The change in volume per atom of gallium-doped crystals: a targeted search

Among 11 gallium-doped crystals, we seek one whose change in volume per atom equals -0.8 % within 0.1 %. The change in volume per atom is computed with r2SCAN in the unnamed plane-wave code, for a single candidate per run. We begin from values obtained in earlier calculations. The distance to the site's neighbours of each candidate is shown below.

```
candidate  crystal structure                      defect  mean distance to neighbours (Å)
Na7Al3O8                 P-1  Ga-doped, cell of 36 atoms                             1.86
MgZnO2                  R-3m  Ga-doped, cell of 32 atoms                             2.06
FeGe                   P2_13  Ga-doped, cell of 32 atoms                             2.72
InCuO2                  R-3m  Ga-doped, cell of 28 atoms                             2.02
Sr2TaAlO6              Fm-3m  Ga-doped, cell of 40 atoms                             1.95
SrSiO3                  C2/c  Ga-doped, cell of 30 atoms                             1.83
CdGeAs2                I-42d  Ga-doped, cell of 32 atoms                             2.45
Nb4Sn3                I4/mmm  Ga-doped, cell of 35 atoms                             3.14
Ti3AlC                 Pm-3m  Ga-doped, cell of 40 atoms                             2.93
Si9GeC4                   Cm  Ga-doped, cell of 28 atoms                             1.98
AlBiO3                   R3c  Ga-doped, cell of 40 atoms                             1.98
```

The choice is guided by earlier results for gallium-doped crystals. In those, crystals with a larger distance to the site's neighbours mostly show a smaller change in volume per atom. The first calculation, for Ga-doped CdGeAs2, gives -0.1 %. Too high. The next candidate should have a larger distance to the site's neighbours, so we take Ga-doped FeGe, whose distance to the site's neighbours is 2.72 Å. Result: 0.3 %. Ga-doped FeGe does not follow the rule of thumb: its result lies further from the target. This shows that the distance to the site's neighbours is not all that matters. The search continues. Since we are above the target, we move to a larger distance to the site's neighbours. Ga-doped Nb4Sn3, at 3.14 Å, gives -0.8 %. This value matches the target of -0.8 %, so the crystal is the one sought, and we stop here.